Which of 10 crystals of space group P2_1 has a Debye temperature of 351 K, within 8 K, is determined with PBEsol in VASP, the Debye temperature being calculated for one candidate at a time.

The table below lists the volume per atom of the candidates as known from earlier calculations.

```
candidate,volume per atom (Å³)
ZrNbNO3,11.159
TiNbNO3,10.114
HfNbNO3,10.989
Co2SbAsSe2,16.359
NbInS2O2,15.738
ScTaO4,10.807
NiRuSi2,11.962
YAlGaN3,12.723
GaRu2P,13.455
AlNO4,11.097
```

Earlier results for crystals of space group P2_1 indicate that a larger volume per atom mostly comes with a lower Debye temperature, and the candidates are chosen with this in mind. A Debye temperature of 550 K is obtained for the first candidate, ScTaO4. The result exceeds the target, and a candidate with a larger volume per atom is therefore chosen, namely NbInS2O2 (15.738 Å³). It yields 352 K. For NbInS2O2, the result of 352 K meets the target of 351 K. The search required two runs.